## Which of the crystals of four elements meets a target minimum direct gap

Here the question is which of 15 crystals of four elements reaches a minimum direct gap of 1.80 eV, within 0.10 eV. We answer it by calculating one candidate after another with LAK in VASP 6.6.1. All calculations start from structures that r2SCAN had already relaxed.

The table below lists the mean atomic mass of each candidate, which is already known.

| candidate | structure | mean atomic mass (u) |
|---|---|---|
| LaScAl2O6 | P-3m1 | 33.4 |
| NaLaZr2O6 | P4/mmm | 44.0 |
| Rb2AgSbBr6 | Fm-3m | 88.0 |
| Sc2In2P3F3 | C2 | 46.9 |
| Ba3ZrHf2O9 | P4/mmm | 66.9 |
| Sr2MgPb2O7 | P-42_1m | 60.5 |
| Si3Ge2SnN8 | Cc | 32.9 |
| BaHgGeSe4 | Ama2 | 103.8 |
| ZrHfTi2O8 | P422 | 41.1 |
| K4AgAuBi2 | C2/m | 109.9 |
| BaZrTi2O7 | Imma | 39.7 |
| Cu2ZnSnSe4 | I-42m | 78.4 |
| TaVIr2O8 | Cmm2 | 62.0 |
| ZrHf2Pb3O9 | Cmmm | 80.9 |
| Ba3In2S3O3 | Imm2 | 71.4 |

Earlier results for crystals of four elements show that those with a higher mean atomic mass mostly have a smaller minimum direct gap, and this guides the choice of the next candidate. We begin with Rb2AgSbBr6 and obtain 2.39 eV. The value lies above the target, and BaHgGeSe4, with a higher mean atomic mass of 103.8 u, comes next. The calculation yields 1.82 eV. This meets the target of 1.80 eV, so this crystal is the one sought.